# Finding the biaxial strain in the (0001) plane that gives AlGaO3 (R-3) the in-plane stress we want

We run UPET with PET-MAD-S 1.6+D3(BJ) on AlGaO3 (R-3) and change the biaxial strain in the (0001) plane until the in-plane stress lands on −9.05 GPa, within 0.90 GPa. The runs are limited to -1.6, -0.8, +0.8 and +1.6 %, and nothing in between.

Running first at +0.8 %, we get 4.13 GPa. Right now we are too high. Here the physics helps: more stretching needs more tensile stress. That points us to −1.6 %, which gives −8.98 GPa. That is within the tolerance, so we stop here after two runs.